The question is this. At what share of Br replaced by I does the lattice parameter a of CaBr2 (Pnnm) reach 7.07 Å, within 0.02 Å? We answer it with r2SCAN calculations in VASP. Runs are only possible at 0, 12.5, 62.5, 75 and 100 %.

Run one, at 0 %, returns 6.59 Å. Starting at an extreme setting gave a value that was too low. Only one direction is now open. The next run uses 12.5 % and returns 6.67 Å. A straight line through the last two runs reaches the target at about 75 %. The nearest setting available is 75 %. It gives 7.07 Å. The target is met, so the search finishes.